We searched among 11 crystals that contain cobalt for one with a mean nearest-neighbour distance of 2.71 Å, within 0.01 Å, calculating the mean nearest-neighbour distance with MACE-MPA-0 in MACE 0.3.16 for one candidate at a time. The table below gives the known mean atomic mass for every candidate.

```
candidate,structure,mean atomic mass (u)
CoNi2AuGe4,Pm,82.98
CoPtRuSi6,Cmmm,58.18
Co3Ni3PtW,P-4m2,91.47
Al2Co3Au3,Fmmm,102.71
VCoCu,I4mm,57.81
CoPtSiGe,P4mm,88.68
Co5W,Pmmm,79.75
ZrHfCo4Si2Ge2,Amm2,70.69
Co21Ni2B6,Fm-3m,48.96
TaCo3Ir3Mo,Pm,128.79
Co3Ni2Ru,Pmmm,65.88
```

Since earlier results for crystals that contain cobalt show that a larger mean nearest-neighbour distance is mostly found where the mean atomic mass is higher, the search was directed accordingly. For the first candidate, Co21Ni2B6, we obtain a mean nearest-neighbour distance of 2.11 Å. As the value lies below the target, the search continued with Al2Co3Au3, which has a higher mean atomic mass of 102.71 u and gives 2.71 Å. This crystal is therefore the one sought, and the search ended after two runs.